### Debye temperature as the selection criterion among crystals of the ReO3 type

Which of 10 crystals of the ReO3 type has a Debye temperature of 310 K, within 20 K? To answer this, PET-MAD-S 1.6 calculations in UPET were run for one candidate at a time.

For reference, the candidates' mean nearest-neighbour distances from earlier calculations were as follows.

| candidate | mean nearest-neighbour distance (Å) |
|---|---|
| WSe3 | 2.4448 |
| WO3 | 1.8978 |
| AlF3 | 1.7995 |
| ReO3 | 1.8731 |
| InF3 | 2.0660 |
| WS3 | 2.3309 |
| TcO3 | 1.8662 |
| ScF3 | 2.0152 |
| OsO3 | 1.8658 |
| MoO3 | 1.8958 |

The choice of candidates followed a trend seen in earlier results for crystals of the ReO3 type: where the mean nearest-neighbour distance was larger, the Debye temperature was mostly lower. First, InF3 was calculated. Its Debye temperature came out as 388 K. Above target, so the search moved to a larger mean nearest-neighbour distance: WS3 (2.3309 Å) gave 304 K. This crystal met the target, so the search stopped here.